Aim: find which of 11 films that contain tungsten has a density of states near the Fermi level of 0.443 states/eV per atom, within 0.020 states/eV per atom. The density of states near the Fermi level is calculated with PBEsol in the unnamed plane-wave code, one candidate at a time. Earlier calculations give the mean nearest-neighbour distance of each candidate. The table lists them.

\begin{tabular}{lrrr}
\hline
candidate & crystal structure & film & mean nearest-neighbour distance (Å) \\
\hline
Mn2Ni5W3(110) & – & 9 Å, Mn at the surface & 2.521 \\
VWO4(100) & Cmmm & 9.9 Å & 1.879 \\
WMo8(101) & I4/mmm & 8.9 Å & 2.606 \\
TaW2Si6(100) & C2/m & 4.0 Å & 2.427 \\
WMoN2(10-10) & P-3m1 & 7.3 Å & 2.093 \\
TiW7(010) & Cmmm & 6.7 Å & 2.678 \\
NbWO4(010) & Cmmm & 7.0 Å & 1.946 \\
MnCo2WP2(100) & Pmn2\_1 & 3.5 Å & 2.300 \\
NiW(110) & P4/mmm & 7.5 Å & 2.519 \\
WSiC2(11-20) & R3m & 9.3 Å & 1.894 \\
W4Mo(0001) & R-3m & 18.2 Å & 2.644 \\
\hline
\end{tabular}

Earlier results for films that contain tungsten show a trend. Those with a larger mean nearest-neighbour distance mostly have a higher density of states near the Fermi level. This guides the choice of candidates. The search starts with TaW2Si6(100). Result: 0.918 states/eV per atom. Too high. So the next candidate has a smaller mean nearest-neighbour distance. This is VWO4(100), at 1.879 Å. Result: 0.439 states/eV per atom. This crystal is the one sought. The search ends.